### CaMgSO (R3m): setting the lattice parameter a by means of pressure

At which pressure does CaMgSO (R3m) attain a lattice parameter a of 3.54 Å, within a tolerance of 0.01 Å? Calculations with PBE in SIESTA are used to answer this. Calculations are available only at the following settings: 0, 2.5, 5 and 7.5 GPa.

The first run, at 0 GPa, gives 3.58 Å. At this stage the result is too high. It is known that pressure usually shortens the lattice parameters. The search therefore moves to 2.5 GPa, where the calculated value is 3.54 Å. This is sufficiently close to 3.54 Å, and the search concludes at this point.